For NaH (rock salt), the question is which share of Na replaced by Li gives a mean nearest-neighbour distance of 1.993 Å, within 0.020 Å. Calculations with PBE, run in VASP, are used to answer it. Calculations are available only at the following settings: 0, 25, 50, 75 and 100 %.

We begin at 75 %, where the calculation gives 2.139 Å. The value is above the target. One run alone does not show the direction, so we try 25 % next and obtain 2.336 Å. The last step went the wrong way, so the next run is on the other side, at 100 %. It gives 1.999 Å. Since this lies within the tolerance, the search is finished.